### Locating a target volume per atom within a set of crystals that contain cobalt

Calculations with VASP 6.6.1 at the PBE+U level were carried out candidate by candidate to find which of 12 crystals that contain cobalt has a volume per atom of 10.2 Å³ within 0.2 Å³.

The following table lists the mean atomic mass, already known, for each of the candidates.

| candidate | mean atomic mass (u) |
|---|---|
| Cr2Co3BiO8 (R-3m) | 44 |
| TiCo2O4 (Imma) | 33 |
| Sr5Cr3Co2O14 (P1) | 39 |
| Li2Mn3CoO8 (C2/m) | 26 |
| CoNiSnO4 (Imma) | 43 |
| Li3Fe2CoO6 (C2/m) | 24 |
| KCoPdF5 (Imma) | 37 |
| Ca2FeCoO5 (Cc) | 31 |
| EuCoNiBi2 (P4/nmm) | 138 |
| V2CoO6 (P-1) | 29 |
| V2In3Co3O14 (Cm) | 39 |
| Ca3CoRe2O9 (Cmcm) | 46 |

Since earlier results for crystals that contain cobalt show that a higher mean atomic mass mostly goes with a larger volume per atom, the candidates are chosen with this in mind.

A first calculation for TiCo2O4 gives 11.0 Å³. As the result is too high, Li2Mn3CoO8 was taken next because of its lower mean atomic mass, 26 u, and it gives 10.1 Å³. As this value agrees with 10.2 Å³ within the tolerance, this is the crystal sought, and the search ends here.